Among 15 crystals that contain indium, we look for one whose maximum zone-centre phonon frequency without LO shift comes to 759 cm⁻¹, with a tolerance of 20 cm⁻¹. We compute the maximum zone-centre phonon frequency without LO shift candidate by candidate, using r2SCAN in the unnamed code. Earlier calculations give the mean nearest-neighbour distance of each candidate, as listed below.

```
candidate     structure  mean nearest-neighbour distance (Å)
InCuSe2           P-4m2                               2.4735
YSc4InN6             Cm                               2.2527
Al3InSe4          Pm-3m                               2.7857
Al2GaIn2Sb5         R3m                               2.6983
Al3Ga2InAs6        P3m1                               2.4733
Al3Ga2InN6           Pm                               1.9141
LaLuIn2O6           R32                               2.1535
Ga2In5N7            R3m                               2.0711
Mg2GaIn3O8         R-3m                               2.0428
Ga3In2As2P3         R3m                               2.4286
InAs          NiAs type                               2.8563
ZnIn2Se4            I-4                               2.5110
Ga2In4Sb3As3       P3m1                               2.6432
AlGa2InAs4         P3m1                               2.4779
In5CuSe8          F-43m                               2.5961
```

For crystals that contain indium, earlier results link a larger mean nearest-neighbour distance to a lower maximum zone-centre phonon frequency without LO shift in most cases, and this guides the choice.

We start with Mg2GaIn3O8, whose maximum zone-centre phonon frequency without LO shift comes out at 627 cm⁻¹. Because the result is too low, we move to a smaller mean nearest-neighbour distance and choose Al3Ga2InN6 (1.9141 Å). Its result is 770 cm⁻¹. The search stops here, after two runs, because this crystal meets the target closely enough.